The aim is to find which of 12 crystals that contain molybdenum has a density of 8.69 g/cm³, within 0.30 g/cm³. The density is calculated for one candidate at a time with r2SCAN in the unnamed code.

The candidates and their known mean atomic mass are as follows.

\begin{tabular}{lrr}
\hline
candidate & structure & mean atomic mass (u) \\
\hline
In2MoO6 & P4\_2/mnm & 46.84 \\
ZrNbMoC2 & R3m & 60.82 \\
Al2Ru3Mo3 & R32 & 80.63 \\
NbMo2Si6 & C222 & 50.37 \\
Al4NiMo & I4/mmm & 43.76 \\
NiMo & Pmma & 77.32 \\
TiMoPb2O6 & I4/m & 65.42 \\
WMo3N4 & P-3m1 & 65.96 \\
NbAl6Mo & Cmmm & 43.84 \\
Ta5Mo3N8 & Amm2 & 81.54 \\
HfTi2Mo3N6 & P3m1 & 53.84 \\
AgIrWMo & Pmm2 & 144.97 \\
\hline
\end{tabular}

Among crystals that contain molybdenum, a higher mean atomic mass has mostly gone with a higher density in earlier results. The choice of candidates follows this trend. Starting with Ta5Mo3N8, the result is 13.03 g/cm³. Above target. Next is In2MoO6, chosen for its lower mean atomic mass (46.84 u), with the result 6.32 g/cm³. Joining the two most recent results by a straight line indicates a mean atomic mass of about 59.10 u. Among those left, ZrNbMoC2 (60.82 u) lies nearest and gives 7.62 g/cm³. Fitting a straight line to the last two points gives a target mean atomic mass near 72.33 u. NiMo, with 77.32 u, is the nearest candidate left and gives 9.97 g/cm³. On a linear estimate, the target corresponds to a mean atomic mass of about 68.33 u. Among the candidates not yet tried, WMo3N4 is closest with 65.96 u. Its result is 10.92 g/cm³. The value for WMo3N4 went the wrong way, which shows that mean atomic mass does not fully determine the result. The search continues. To bring the value down, TiMoPb2O6 is calculated next, with a lower mean atomic mass of 65.42 u. It yields 8.71 g/cm³. The value falls inside the tolerance. This is the crystal the search was for.